The question here is at which biaxial strain in the (001) plane the volume per atom of Ti3Nb2C2N3 (Imm2) reaches 10.18 Å³, within 0.01 Å³. We answer it with r2SCAN calculations in VASP 6.6.1. Keep in mind that runs are possible only at -2.25, -1.5, -0.75 and 0 %, and at no other setting.

At 0 %, our first calculation comes out at 10.28 Å³.

The value so far is too high. We know that stretching a crystal usually gives it more volume, so the next setting should be on the side this points to. That is -0.75 %, and it gives 10.18 Å³. This is close enough to 10.18 Å³, and we can stop after two runs.